At which biaxial strain in the (001) plane does the density of LaH2 (fluorite) come to 5.378 g/cm³, within 0.005 g/cm³? This was determined from PBEsol calculations in VASP. Within this study, runs can be made at -1, -0.5, 0, +0.5 and +1 % and at no other setting.

Starting from 0 %, we obtain 5.354 g/cm³. At this stage the result was too low. It is known that stretching a crystal usually lowers its density, so −1 % was chosen next, giving 5.400 g/cm³.

A straight line through the last two runs reaches the target at about −0.52 %. The nearest available setting, −0.5 %, gives 5.377 g/cm³. This lies within the tolerance, and the search for 5.378 g/cm³ ended after three runs.

A full record of the runs, kept in the order of execution, is given in the table below.

| strain (%) | density (g/cm³) |
|---|---|
| 0 | 5.354 |
| −1 | 5.400 |
| −0.5 | 5.377 |